**Finding the share of Te replaced by Se that gives SnTe (rock salt) a chosen volume per atom**

Using PET-OMAD-S in UPET 0.3.1, we look for the share of Te replaced by Se that brings the volume per atom of SnTe (rock salt) to 30.02 Å³, within 0.20 Å³. We treat the settings as a discrete list: 0, 25, 50, 75 and 100 %. A run at any value outside this list is not possible.

The first run, at 75 %, gives 27.68 Å³. We fall short of the target, but one point does not tell us which way to move. A second run at 100 % gives 26.28 Å³. If we draw a straight line through the last two results, it hits the target near 33 %. At 25 %, the nearest setting, we obtain 29.96 Å³. We are now within the tolerance, so no further run is needed. The search takes three runs in total.